Using r2SCAN+rVV10 in VASP, I calculated the minimum direct gap for one candidate at a time, to find which of 13 crystals that contain germanium reaches 1.6 eV within 0.2 eV. For the structures themselves, I relied on an earlier relaxation with r2SCAN. Below is the mean atomic mass of every candidate, which did not need to be calculated:

| candidate | structure | mean atomic mass (u) |
|---|---|---|
| Sc2HfGeO7 | Cm | 41.2 |
| MgCdGe2O4 | Pm | 43.2 |
| ZrSiGe2O6 | Amm2 | 36.1 |
| ZrGe2SnO6 | Fm-3m | 45.1 |
| Hf2NiPtGe2 | P-4m2 | 126.0 |
| HfSiGeO6 | P2 | 41.7 |
| GeSnN2 | Ima2 | 54.8 |
| ZrSi2GeO8 | P3 | 29.0 |
| CsGeI3 | Pnma | 117.2 |
| Si2GeN4 | Imma | 26.4 |
| GeSn3O8 | Pmmm | 46.4 |
| Ca6GeO8 | Fm-3m | 29.4 |
| Ge2BiSbTe5 | Cm | 123.8 |

Among crystals that contain germanium, a higher mean atomic mass has mostly gone together with a smaller minimum direct gap in earlier results, and this guided the search.

Starting with Si2GeN4, I obtained a minimum direct gap of 2.4 eV.

As the value was too high, I moved to ZrGe2SnO6, whose mean atomic mass of 45.1 u is higher. It gave 1.9 eV.

Joining the last two results by a straight line suggests a mean atomic mass of about 56.3 u. I took GeSnN2 (54.8 u), the nearest of those left, and obtained 1.7 eV.

This crystal is therefore the one sought, found after three runs.